Adjusting strain along [100] under uniaxial stress to reach a chosen minimum direct gap in AlInSe2 (Cm)

Target: a minimum direct gap of 1.34 eV for AlInSe2 (Cm), within 0.02 eV. To get there, the strain along [100] under uniaxial stress is changed and each run is calculated in VASP with PBE+D3(BJ). We can set up runs at -2, -1, 0, +1 and +2 % and at no other setting.

Starting at 0 %, the calculation gives 1.22 eV.

Since the value is too low and the trend is unknown, a test run follows at -1 %: 1.33 eV.

This meets the target of 1.34 eV. Search ends.